Search among films that contain fluorine for a wanted electron affinity

Among 15 films that contain fluorine, one with an electron affinity of 0.9 eV to within 0.2 eV was sought. Candidates were calculated one at a time with WC in SIESTA.

From earlier calculations, the band gap is already known for every candidate. These values are collected below.

```
candidate	crystal structure	film	band gap (eV)
LaOF(11-20)	R-3m	4.0 Å	4.2
LuF3(11-20)	P-3m1	5.8 Å	6.5
CaHgI2F2(11-20)	R-3m	7.8 Å	2.2
ZnHgF4(100)	–	10 Å, F at the surface	1.8
Zn3Hg3H2F10(100)	–	10 Å, H at the surface	0.6
Na2LiF3(10-10)	P-3m1	8.2 Å	5.3
CsBiHF5(11-20)	–	8 Å, H at the surface	3.2
Si3F(111)	–	10 Å, H-capped, F at the surface	0.8
SrF2(311)	fluorite	10.4 Å	5.8
CsBiClF5(11-20)	–	8 Å, Cl at the surface	1.8
ZnSnF6(10-10)	R-3	7.6 Å	1.7
LiAgF2(100)	Pmn2_1	9.4 Å	1.0
CsBiBrF5(11-20)	–	8 Å, Br at the surface	1.3
Zn3Hg3Cl2F10(100)	–	10 Å, Cl at the surface	0.6
CsBiF6(11-20)	–	8 Å, F at the surface	2.6
```

Earlier results for films that contain fluorine show that those with a larger band gap mostly have a smaller electron affinity. This trend guided the choice of candidates. To begin, CsBiBrF5(11-20) is taken, giving an electron affinity of 6.1 eV. Too high. A crystal with a larger band gap is chosen, Na2LiF3(10-10) (5.3 eV), and gives 1.1 eV. This crystal is therefore the one sought, and the search ends here.